### Which biaxial strain in the (001) plane gives ScAs (rock salt) the wanted strain normal to the plane

At which biaxial strain in the (001) plane does ScAs (rock salt) have a strain normal to the plane of -0.334 %, within 0.070 %? The calculations below, done with PBEsol in Quantum ESPRESSO 7.5, answer this. Settings other than -2.4, -1.2, +1.2 and +2.4 % cannot be run.

Run one, at -1.2 %: 0.362 %. The value so far is too high. Since a crystal that is stretched in a plane usually gets thinner across it, the next run was +1.2 %, which gave -0.353 %. The result is within the tolerance. The search is finished after two runs.